# Finding the share of Ni replaced by Co that gives VNi4Mo (C2/m) a chosen mean nearest-neighbour distance

The task is to find the share of Ni replaced by Co at which the mean nearest-neighbour distance of VNi4Mo (C2/m) reaches 2.515 Å, within 0.001 Å. We answer this with PET-OMat-S calculations in UPET. Only the settings 0, 25, 50, 75 and 100 % can be used for runs.

We start at 25 % and obtain 2.526 Å.

Since the result is too high and a single point says nothing about the direction, we add a run at 50 %, which gives 2.518 Å.

Still short of the target after a step in the right direction, we go on to 100 %. The result is 2.507 Å.

A straight line through the last two runs reaches the target at about 64 %. The nearest setting available is 75 %, which gives 2.515 Å.

This meets the target within the tolerance, and the search is complete after four runs.